## Finding a target minimum direct gap in crystals of space group I4mm

This search covers 8 crystals of space group I4mm. The target is a minimum direct gap of 1.0 eV, within 0.1 eV, and each candidate gets its own B3LYP run in VASP. Geometries were taken from an earlier relaxation with PBEsol. Known values of the mean atomic mass for the candidates:

| candidate | mean atomic mass (u) |
|---|---|
| Rb2SiI5Br | 101.49 |
| Na2SiI5Br | 87.61 |
| TaSbO5 | 54.67 |
| Tl2SiI5Br | 127.92 |
| TaVO5 | 44.56 |
| K2SiI5Br | 91.19 |
| Cs2SiI5Br | 112.03 |
| TaNbO5 | 50.55 |

We use a trend from earlier results for crystals of space group I4mm: where the mean atomic mass is higher, the minimum direct gap is mostly smaller.

1. For Na2SiI5Br, the first candidate, the minimum direct gap is 1.4 eV.
2. The value is above the target. We move to a higher mean atomic mass and try Rb2SiI5Br (101.49 u), which gives 1.3 eV.
3. This is too high, so we pick a crystal with a higher mean atomic mass: Cs2SiI5Br, at 112.03 u. It gives 1.4 eV.
4. This breaks the rule of thumb: Cs2SiI5Br lands further from the target. The mean atomic mass is only a rough guide. The search goes on. Since the result is too high, the next candidate has a higher mean atomic mass: Tl2SiI5Br, at 127.92 u, giving 1.0 eV.

This crystal is the one we were looking for.